Search for the biaxial strain in the (0001) plane that sets the mean nearest-neighbour distance of Sn2Se3S (P3m1)

Using PBE+D3(BJ) in the unnamed code, runs at several settings of the biaxial strain in the (0001) plane are made until the mean nearest-neighbour distance of Sn2Se3S (P3m1) lies within 0.002 Å of 2.686 Å. Calculations are available only at -1, 0, +1 and +2 %.

We start at -1 %, which gives 2.676 Å. So far the value is too low. The next setting, 0 %, is chosen on the side indicated by the fact that stretching a crystal usually moves its atoms apart, and it gives 2.686 Å. The result lies within the tolerance, so the search stops here.